Which of 11 crystals of four elements has a mean nearest-neighbour distance of 2.6602 Å, within 0.0200 Å? We calculate the mean nearest-neighbour distance for one candidate at a time, with PET-OMat-S in UPET 0.3.1.

For all candidates the mean atomic mass is known in advance. Here it is:

```
candidate           mean atomic mass (u)
HfVIr2O8 (C222)                       62
Ga3InAsP3 (Cm)                        61
Al6CoNiRu (P3m1)                      42
HfPbSbN (P3m1)                       130
In5As2P2N (R3m)                       80
K2CdSe2O6 (R-3m)                      40
Al6Sb4AsP (Pm)                        63
Cd6TeSe2S3 (Cm)                       88
SrCaRu2O6 (Fm-3m)                     43
AlGa3Sb2As2 (P3m1)                    79
Pb2BiSbS6 (C2/m)                      94
```

For crystals of four elements, earlier results link the two properties: when the mean atomic mass is higher, the mean nearest-neighbour distance is mostly larger. We choose candidates with this in mind.

Al6Sb4AsP goes first. It gives 2.5482 Å. This is too low. So we pick a crystal with a higher mean atomic mass: In5As2P2N, with 80 u. It gives 2.4853 Å. In5As2P2N breaks the rule of thumb. Its result moves away from the target. The mean atomic mass alone does not decide. We continue. We need a higher value, so we move to a higher mean atomic mass. Pb2BiSbS6 has 94 u and gives 2.6523 Å. This crystal meets the target. No further calculation is needed.